I had 12 crystals of the Cu3Au type and wanted one with a minimum optical phonon frequency of 448 cm⁻¹, give or take 5 cm⁻¹. Using PET-OMat-S in UPET 0.3.1, I calculated the minimum optical phonon frequency for one candidate after another.

The table below lists the mean nearest-neighbour distance for every candidate, taken from earlier calculations.

| candidate | mean nearest-neighbour distance (Å) |
|---|---|
| CaBi3 | 3.53 |
| AlPt3 | 2.77 |
| ScIr3 | 2.79 |
| Cu3Ag | 2.66 |
| PdRu3 | 2.71 |
| YAu3 | 3.08 |
| Cu3Au | 2.66 |
| La3Tl | 3.59 |
| V3Zn | 2.68 |
| Ti3In | 2.95 |
| TiPt3 | 2.79 |
| MnBe3 | 2.30 |

To pick the next candidate, I leaned on a pattern seen in earlier results for crystals of the Cu3Au type: where the mean nearest-neighbour distance is larger, the minimum optical phonon frequency is mostly lower. I began with Cu3Au and got 115 cm⁻¹. Since the value is too low, I chose MnBe3, with a mean nearest-neighbour distance of 2.30 Å, which is smaller. The result is 448 cm⁻¹. That meets the target of 448 cm⁻¹, so this crystal is the one.